**Finding the strain along [11-20] under uniaxial stress at which Al4Se3S (P3m1) has a desired minimum direct gap**

Using the unnamed code with PBE+D3(BJ), we searched for the strain along [11-20] under uniaxial stress that brought the minimum direct gap of Al4Se3S (P3m1) to 2.191 eV, within a tolerance of 0.009 eV. Only the settings -1, -0.5, 0, +0.5 and +1 % were available for the calculations.

The search began at 0 %, which gave 2.229 eV. The first value was too high. To find the direction of change, a run at −1 % was added, yielding 2.314 eV. A linear estimate based on the last two runs gave about +0.45 %, and the next calculation was made at the nearest setting, +0.5 %. It gave 2.185 eV. The target of 2.191 eV was thus met within the tolerance, and no further runs were made.